Searching crystals of space group P4/mmm for a target volume per atom

The aim is to find, among 13 crystals of space group P4/mmm, one with a volume per atom of 18.05 Å³ to within 0.30 Å³. I compute the volume per atom for one candidate at a time using PBE in VASP. For guidance, the table below gives the known mean atomic mass of each candidate.

| candidate | mean atomic mass (u) |
|---|---|
| YMnGa3 | 70.60 |
| Cr3Ga4Pt9 | 136.91 |
| SrCoO2 | 44.64 |
| Cs2SnPbCl6 | 80.44 |
| Ti6AlInC2 | 45.30 |
| NaLaZr2O6 | 44.03 |
| PtIr | 193.65 |
| LaPd2As2 | 100.32 |
| Sr2NbRuO6 | 46.52 |
| VCuSO2 | 35.71 |
| TiNbAl2 | 48.68 |
| CuRe | 124.88 |
| Ca2TaBiO6 | 56.61 |

Among crystals of space group P4/mmm, a higher mean atomic mass has mostly gone with a larger volume per atom in earlier results, and I rely on this to choose among the candidates.

The first candidate is Cs2SnPbCl6, for which I obtain 36.68 Å³.

Since the value is too high, the next candidate should have a lower mean atomic mass. I take VCuSO2 (35.71 u), which yields 13.20 Å³.

From a linear estimate based on the last two results, I expect the target near a mean atomic mass of 44.95 u. The nearest remaining candidate is SrCoO2, at 44.64 u, which yields 13.32 Å³.

Too low. A crystal with a higher mean atomic mass comes next, namely Ca2TaBiO6 at 56.61 u, which gives 15.24 Å³.

A linear estimate from the last two points gives a mean atomic mass of about 74.13 u. I therefore calculate YMnGa3, with 70.60 u the closest remaining, and get 17.96 Å³.

This crystal is the one sought, as its value is close enough to 18.05 Å³ to meet the tolerance.